To determine the pressure at which BaSnO3 (cubic perovskite) attains a density of 7.64 g/cm³, within 0.04 g/cm³, a series of r2SCAN+D3(BJ) calculations was carried out in VASP. Calculations are available only at 0, 5, 10 and 20 GPa, so the search is confined to these settings.

The search begins at 0 GPa, where the value is 7.22 g/cm³.
It is known that pressure raises the density. As the result so far was too low, the search continued with 10 GPa, yielding 7.62 g/cm³.
This is close enough to the target of 7.64 g/cm³, and the search ended after two runs.